We search for the number of layers that brings the electron affinity of PtO2 (CdI2 type) to 5.53 eV, within 0.01 eV, using r2SCAN+D3(BJ) calculations in VASP 6.6.1. Runs can be made at 1, 2, 3 and 4 layers and at no other settings.

Starting at 2 layers, the result is 5.46 eV. This lies below the target. To find the direction, a second run is made at 4 layers, which gives 5.57 eV.

Between 2 layers and 4 layers the target is crossed, so 3 layers comes next and yields 5.53 eV. The result meets the target of 5.53 eV within tolerance, so the search stops here, after three runs.